Strain along [001] under uniaxial stress as a control on the Fermi velocity of HfTiCN (P4/mmm)

The task was to find the strain along [001] under uniaxial stress that brought the Fermi velocity of HfTiCN (P4/mmm) to 6.672 ×10⁵ m/s, within 0.010 ×10⁵ m/s. Calculations were done with r2SCAN in the unnamed code. The available runs covered -1.6, -0.8, 0, +0.8 and +1.6 % and no other settings.

We started at +1.6 %, which gave 6.562 ×10⁵ m/s. With the first run at one end of the range and its value too low, the remaining settings all lay on one side. We ran 0 % next and obtained 6.675 ×10⁵ m/s. It was within the tolerance, so the search stopped there.